The question is which of 13 crystals of the Cu3Au type has a shear modulus equal to 101 GPa to within 3 GPa. Candidates are calculated one after another with PET-OMat-S, using UPET 0.3.1. Earlier calculations give the following values of mean nearest-neighbour distance for the candidates.

```
candidate  mean nearest-neighbour distance (Å)
Be3Ni                                     2.28
Sc3Zn                                     3.12
AgRu3                                     2.75
AlCo3                                     2.53
AgPt3                                     2.83
Co3Ru                                     2.54
Co3Ir                                     2.56
ZrZn3                                     2.88
TiNi3                                     2.55
Mg3Ni                                     2.92
Co3Mo                                     2.53
MgZr3                                     3.16
FeAu3                                     2.88
```

In earlier results for crystals of the Cu3Au type, crystals with a larger mean nearest-neighbour distance mostly had a lower shear modulus, and this is used to direct the search.

For Co3Ru, the first crystal calculated, the shear modulus comes out as 107 GPa. Since the value exceeds the target, the search moves to a larger mean nearest-neighbour distance. Co3Ir, at 2.56 Å, gives 104 GPa. The value lies within the tolerance around the target of 101 GPa, so this crystal is the one sought.